Sought here is the strain along [0001] under uniaxial stress that gives ZrHfNi2Sn2 (R3m) a volume per atom of 18.133 Å³ within 0.020 Å³. The values come from LDA in VASP. Sampling is restricted to -2, -1, 0, +1 and +2 %, with nothing in between.

At +1 %, the first run gives 18.103 Å³. The value so far is too low. Since stretching a crystal usually gives it more volume, the next run moves to +2 %, which gives 18.187 Å³. Neither +1 % nor +2 % hits the target of 18.133 Å³ within the tolerance, although the two neighbouring settings bracket it. With 18.103 Å³, +1 % comes closest. On a straight line between their results, the target falls at about +1.4 %.